# Control of uniaxial stress in GaIn3N4 (P3m1) by strain along [0001] under uniaxial stress

At what strain along [0001] under uniaxial stress does the uniaxial stress of GaIn3N4 (P3m1) reach -2.24 GPa, within 0.30 GPa? Calculations with PBE in VASP 6.6.1 are used to answer this. Calculations are available only at -1.6, -0.8, +0.8 and +1.6 %.

At +0.8 %, the first run yields 1.64 GPa. It is known that more stretching needs more tensile stress. With the value so far too high, the search moves to -0.8 %, which yields -1.60 GPa. Moving further in the same direction, to -1.6 %, gives -3.17 GPa. None of the available settings gives a result within the tolerance. The target -2.24 GPa lies between the results of the neighbours -1.6 % and -0.8 %. The closer one is -0.8 %, at -1.60 GPa. A linear estimate places the target at about -1.13 %.